# Which of the crystals that contain lead meets a target minimum direct gap

The task is to find which of 8 crystals that contain lead has a minimum direct gap of 2.17 eV, to within 0.07 eV. Calculations with HSE06 in the unnamed plane-wave code give the minimum direct gap of one candidate at a time. The structures we use had previously been relaxed with a different method, r2SCAN.

The known mean atomic mass of the candidates is collected in the following table.

\begin{tabular}{lr}
\hline
candidate & mean atomic mass (u) \\
\hline
HfTi2Pb3O9 (Cmmm) & 69.3 \\
Pb4Te2SeS (P4/mmm) & 149.4 \\
ZrTi2Pb3O9 (Cmmm) & 63.5 \\
HfSnPb2O6 (P4/mmm) & 80.8 \\
HfTiPb2O6 (Amm2) & 73.7 \\
Zr2Pb3O7 (I4/mmm) & 76.3 \\
SrTi2PbO6 (Amm2) & 48.7 \\
CdPbTe2 (Pmc2\_1) & 143.7 \\
\hline
\end{tabular}

Earlier results for crystals that contain lead show that those with a higher mean atomic mass mostly have a smaller minimum direct gap, and this guides the choice of the next candidate. We begin with HfTi2Pb3O9 and obtain 3.35 eV. The value lies above the target, and Zr2Pb3O7, with a higher mean atomic mass of 76.3 u, comes next. The calculation yields 3.05 eV. Too high, so we pick a crystal with a higher mean atomic mass. The choice is CdPbTe2, at 143.7 u, which gives 2.14 eV. This meets the target of 2.17 eV, so this crystal is the one sought.